**Finding the biaxial strain in the (11-20) plane that gives SiGe (R-3m) a target band gap**

Which biaxial strain in the (11-20) plane brings the band gap of SiGe (R-3m) to 1.533 eV, within 0.008 eV? PBE0@PBE calculations in GPAW give the answer. Structures come from an earlier relaxation with PBEsol. Runs are possible only at -1.5, -1, -0.5 and 0 %.

At -1.5 %, the first run gives 1.380 eV.

The opening run took the outermost setting and fell short of the target. This leaves a single direction open. Moving to -0.5 % gives 1.514 eV.

Still short of the target, the search goes further to 0 %: 1.536 eV.

That is close enough to the target of 1.533 eV, and the search stops after three runs.

Interpolation between the runs puts exactly 1.533 eV at about -0.068 %.

For reference, here are all runs described above, in the order they were made:

```
strain (%),band gap (eV)
-1.5,1.380
-0.5,1.514
0,1.536
```